This section searches 10 films with (110) faces for a crystal with an ionisation energy of 4.780 eV, allowing a deviation of 0.090 eV. Calculations with HSE06@PBE in GPAW are carried out for one candidate after another. The crystal structures were relaxed beforehand with a different method, r2SCAN. Earlier calculations give the band gap of each candidate, as listed in the following table.

```
candidate,crystal structure,film,band gap (eV)
CsKF2(110),P4/mmm,11.4 Å,6.25
AlN(110),zinc blende,4.6 Å,2.86
Pb2SeS(110),P4/mmm,9.0 Å,1.25
SrCaTe2(110),P4/mmm,9.7 Å,2.74
BSbO4(110),I4_1/amd,4.4 Å,3.24
MgPb2Te2Se(110),I4mm,9.4 Å,1.18
SrC2(110),I4/mmm,8.7 Å,3.04
SrCl2(110),fluorite,7.3 Å,5.59
Ga2InP3(110),Cmc2_1,7.7 Å,2.51
BeSiAs2(110),I-42d,3.8 Å,1.98
```

Among films with (110) faces, a larger band gap has mostly gone with a higher ionisation energy in earlier results, and the search makes use of this. The search begins with SrCaTe2(110), and the calculation gives 4.998 eV. Because the last result is too high, the search moves to a crystal with a smaller band gap, namely Ga2InP3(110) (2.51 eV). The result is 5.953 eV. The value for Ga2InP3(110) runs against the expected trend and lies further from the target. Other factors besides the band gap play a part, and the search continues. Since the result is above the target, a crystal with a smaller band gap is chosen next. This is MgPb2Te2Se(110), whose band gap is 1.18 eV, and its result is 4.755 eV. That result is within the tolerance, so this is the crystal that was sought.